Controlling the pressure of HgF2 (fluorite) with the isotropic strain

We want to find the isotropic strain at which the pressure of HgF2 (fluorite) reaches 8.81 GPa, within 0.90 GPa. To answer this, we run PBEsol calculations in the unnamed plane-wave code. Calculations can be run only at the settings -3, -2.5, -2, -1, -0.5, +0.5, +1, +1.5, +2, +2.5 and +3 %.

At -2 %, the first calculation yields 7.17 GPa. The result is too low. Physics helps with the next choice here: compressing the lattice raises the pressure. Following this, we move to -3 %, which gives 11.67 GPa. Fitting a straight line to the last two points, we expect the target at roughly -2.36 %. The closest available choice, -2.5 %, yields 9.34 GPa. This value is close enough to the target, so the search is finished.